Calculations with PET-OMat-S+D3(BJ) in UPET are used to find the strain along [010] under uniaxial stress at which the volume per atom of ZrHfSe2S2 (Pm) comes to 23.25 Å³, within 0.02 Å³. Only the settings 0, +0.8, +1.6 and +2.4 % are available for runs.

The result of the first run, at 0 %, is 23.04 Å³.

It is known that stretching a crystal usually gives it more volume. As the value obtained so far is too low, the search moves to +1.6 %, and the result there is 23.24 Å³.

The target, 23.25 Å³, is reached within the tolerance, so the search ends.